Search among crystals of the Cu3Au type for a target Fermi velocity

Sought: a crystal among 14 crystals of the Cu3Au type whose Fermi velocity is 3.421 ×10⁵ m/s, within 0.100 ×10⁵ m/s. The Fermi velocity is obtained with PBE in SIESTA, for one candidate at a time. All calculations were performed on structures previously relaxed with PBEsol.

The mean atomic mass of each candidate is already known and is listed below.

| candidate | mean atomic mass (u) |
|---|---|
| TaCo3 | 89.44 |
| ScPt3 | 157.55 |
| MnCo3 | 57.93 |
| Co3Mo | 68.19 |
| In3Ni | 100.79 |
| Mn3Ge | 59.36 |
| Co3W | 90.16 |
| Ni3Si | 51.04 |
| Co3Au | 93.44 |
| TiRh3 | 89.15 |
| FeCu3 | 61.62 |
| Mn3Fe | 55.16 |
| ScIr3 | 155.40 |
| FeCo3 | 58.16 |

In the earlier results for crystals of the Cu3Au type, the Fermi velocity was mostly higher for crystals whose mean atomic mass is higher. This trend guided the order in which candidates were examined.

First, TaCo3 is calculated, giving a Fermi velocity of 2.557 ×10⁵ m/s.

With the result too low, In3Ni is taken next, as its mean atomic mass of 100.79 u is higher. It gives 8.369 ×10⁵ m/s.

A straight line through the last two results puts the target at a mean atomic mass of about 91.13 u. Of the remaining candidates, Co3W comes closest (90.16 u), and it gives 2.160 ×10⁵ m/s.

A straight line through the last two results puts the target at a mean atomic mass of about 92.32 u. Of the remaining candidates, Co3Au comes closest with 93.44 u, and it gives 3.445 ×10⁵ m/s.

The target of 3.421 ×10⁵ m/s is matched within the tolerance by this crystal, and the search was closed after four runs.